**Using pressure to adjust the volume per atom of Al5CoCu3 (P2/m)**

For Al5CoCu3 (P2/m), the volume per atom depends on the pressure. We look for the setting that gives 14.9 Å³, within 0.1 Å³, using PBEsol in VASP. Not every setting can be computed. The runs are limited to 0, 2, 4 and 6 GPa.

The first run, at 0 GPa, gives 15.2 Å³. Here the result is too high. Since pressure lowers the volume per atom, we can tell where to look rather than guess. The next run uses 4 GPa, and it yields 14.6 Å³. Following the straight line through the last two runs leads to about 2.0 GPa. So the next run is at 2 GPa, which yields 14.9 Å³. This meets the target of 14.9 Å³ within the tolerance. The search took three runs.